# Finding the pressure that gives Au2Bi (cubic Laves) a chosen Debye temperature

Our goal: tune the pressure until the Debye temperature of Au2Bi (cubic Laves) comes to 169.31 K, to within 1.00 K. Each run is a PET-OMAD-S calculation done in UPET 0.3.1. The settings we can run are 0, 2, 4 and 6 GPa, and those are the only ones available to us.

Starting at 0 GPa, we get 153.65 K.

Since the first run sat at one end of the range and its value was already too low, there is only one direction left to go. So we move to 4 GPa, which gives 168.84 K. That is within the tolerance of the target, so the search ends here.